This search asks which of 15 crystals of two elements reaches a volume per atom of 12.99 Å³, with a tolerance of 0.40 Å³. The calculations use LDA in the unnamed code and treat the candidates one by one. The following table lists the candidates together with their mean atomic mass, which is already known.

| candidate | mean atomic mass (u) |
|---|---|
| NiO2 (R-3m) | 30.23 |
| TiRh3 (Cu3Au type) | 89.15 |
| Ga2O3 (corundum) | 37.49 |
| Nb3Pb (Pm-3n) | 121.48 |
| ScIr (CsCl type) | 118.59 |
| AlRh (CsCl type) | 64.95 |
| SiC (Pm) | 20.05 |
| TiHg (P4/mmm) | 124.23 |
| TaN (wurtzite) | 97.48 |
| TiNi (CsCl type) | 53.28 |
| MgSe (rock salt) | 51.64 |
| InSe (P-6m2) | 96.90 |
| MgO (wurtzite) | 20.15 |
| AlNi3 (Cu3Au type) | 50.77 |
| TaSi2 (P6_222) | 79.04 |

Earlier work on crystals of two elements shows a trend that helps here, since a higher mean atomic mass tends to come with a larger volume per atom. Following this trend, we can pick the next candidate more sensibly.

A first calculation for TiRh3 gives 13.40 Å³. This is too high, so we next try a crystal with a lower mean atomic mass: TaSi2, whose mean atomic mass is 79.04 u. It gives 14.06 Å³. Contrary to the rule, TaSi2 takes us further from the target. Clearly the mean atomic mass alone does not decide the outcome, so we carry on. To bring the value down toward the target, we pick a crystal with a lower mean atomic mass, namely AlRh with 64.95 u. It yields 12.82 Å³. With this result we have found the crystal we were after, and no further calculations are needed. In total, the search for 12.99 Å³ took three runs.